Calculations with r2SCAN+rVV10 in the unnamed code search 12 crystals that contain nitrogen for a band gap of 1.51 eV, within 0.10 eV. One candidate is calculated at a time.

The mean nearest-neighbour distance of every candidate is known from earlier calculations. It is listed in the following table.

| candidate | structure | mean nearest-neighbour distance (Å) |
|---|---|---|
| AlIn3N4 | R-3m | 2.230 |
| ScAlN2 | P-4m2 | 1.966 |
| Sc3AlN4 | Pmmm | 2.160 |
| AlIn2N3 | Cmc2_1 | 2.017 |
| AlGa3In2N6 | P3m1 | 1.955 |
| Al4Ga2Sb3N3 | P3m1 | 2.207 |
| Al4In2Sb3N3 | P3m1 | 2.280 |
| In2B3As2N3 | R3m | 1.817 |
| Hf2Nb2CN3 | P4mm | 2.181 |
| AlB5N6 | P-62m | 1.483 |
| Sc3AlInN5 | R3m | 2.202 |
| B6AsN5 | R32 | 1.507 |

In crystals that contain nitrogen, the mean nearest-neighbour distance and the band gap mostly move in opposite directions, as earlier results show. Those with a larger mean nearest-neighbour distance thus tend to have a smaller band gap. This guided the search.

1. The search begins with Al4Ga2Sb3N3, which gives 0.00 eV.
2. This lies below the target. A smaller mean nearest-neighbour distance is needed. In2B3As2N3 has 1.817 Å and gives 0.00 eV.
3. This falls short of the target. AlB5N6 is chosen next, since its mean nearest-neighbour distance of 1.483 Å is smaller. The result is 4.39 eV.
4. This is too high. A crystal with a larger mean nearest-neighbour distance is next. This is B6AsN5, with a mean nearest-neighbour distance of 1.507 Å. It gives 1.91 eV.

Of the values computed in four runs, the one for B6AsN5 (1.91 eV) came closest. By those results and the search rule, the wanted crystal should have a mean nearest-neighbour distance between 1.507 Å and 1.817 Å. No untried candidate falls there, so the search ends without a result.